### Progress on finding the pressure that gives WS3 (P4/ncc) the wanted density

Our aim was to locate the pressure at which WS3 (P4/ncc) has a density of 5.70 g/cm³, allowing a deviation of 0.05 g/cm³, and we did this through a series of PBEsol calculations in Quantum ESPRESSO 7.5. Our runs are restricted to 0, 1.5, 3 and 6 GPa, which means any answer must come from among these points.

At 0 GPa, the first calculation returned 4.85 g/cm³.

Since pressure raises the density, and the value found so far was too low, the search shifted to 3 GPa, where the result was 5.60 g/cm³.

The last step went in the right direction but not far enough, so we continued further to 6 GPa, which gave 5.85 g/cm³.

With the neighbouring settings 3 GPa and 6 GPa bracketing the target of 5.70 g/cm³ but neither result within the tolerance, the search concluded without success. Of the two, 3 GPa came nearest, at 5.60 g/cm³. Linear interpolation between them gives an estimate of about 4.2 GPa.